## Adjusting the biaxial strain in the (0001) plane to bring AlN (wurtzite) to a target mean nearest-neighbour distance

The task is to find the biaxial strain in the (0001) plane for which the mean nearest-neighbour distance of AlN (wurtzite) equals 1.905 Å, allowing 0.002 Å. Runs are done with PBEsol in the unnamed code. We are restricted to -0.75, 0, +0.75 and +1.5 %. Any other setting cannot be run.

Run 1, at 0 %, gives 1.892 Å. As the value is too low and stretching a crystal usually moves its atoms apart, the search moves to +0.75 %. This gives 1.900 Å. The last two runs, joined by a straight line, meet the target at roughly +1.22 %. Using +1.5 %, the nearest available, gives 1.908 Å. Result: no setting found. +0.75 % and +1.5 % bracket the target of 1.905 Å but both miss it by more than the tolerance, and no setting lies between them. Best is +1.5 % (1.908 Å). Linear estimate for the target: about +1.22 %.